Which of 14 crystals that contain magnesium has an effective hole mass of 0.416 mₑ, within 0.040 mₑ? We calculate the effective hole mass one candidate at a time with GLLB-SC in GPAW. All structures were relaxed with PBE before these calculations.

Earlier calculations give the minimum direct gap of each candidate, as the following table lists.

| candidate | structure | minimum direct gap (eV) |
|---|---|---|
| MgSnP2 | I-42d | 2.409 |
| Mg3Al2N4 | C2/c | 4.775 |
| MgZn2SeS2 | I-4m2 | 3.371 |
| Mg3Se2S | P3m1 | 4.999 |
| MgZnCd2Te4 | I-4 | 2.033 |
| Mg2Cd2TeSe3 | Pmm2 | 2.108 |
| BaSrMg4As4 | P-3m1 | 2.797 |
| MgCO3 | R-3c | 8.906 |
| MgZnO2 | R-3m | 4.895 |
| MgZnSe2 | P3m1 | 2.777 |
| MgO | rock salt | 7.920 |
| MgHgS2 | R3m | 1.757 |
| MgZnCd2Se4 | I-4 | 2.281 |
| MgHg2SeS2 | P3m1 | 0.829 |

Earlier results for crystals that contain magnesium show that those with a larger minimum direct gap mostly have a larger effective hole mass. We use this to guide the choice.

First we compute MgZn2SeS2 and find an effective hole mass of 0.494 mₑ.

We need a smaller minimum direct gap and take MgZnSe2, with 2.777 eV. It returns 0.417 mₑ.

With this the target 0.416 mₑ is reached, and this crystal is our answer. The search uses two runs.